For Ge4PbO9 (C2), which strain along [100] under uniaxial stress gives a density of 5.890 g/cm³, within 0.005 g/cm³? We answer this with calculations in VASP 6.6.1, using r2SCAN. Only the settings 0, +1.2, +2.4 and +3.6 % are available for calculation.

Starting at 0 %, we obtain 5.951 g/cm³. The value so far is too high. Since stretching a crystal usually lowers its density, the next setting to try is +2.4 %, which gives 5.889 g/cm³. The result falls within the tolerance, so no further runs are needed. In all, two runs were made. To reach 5.890 g/cm³ exactly, interpolation between the runs suggests a setting of about +2.36 %.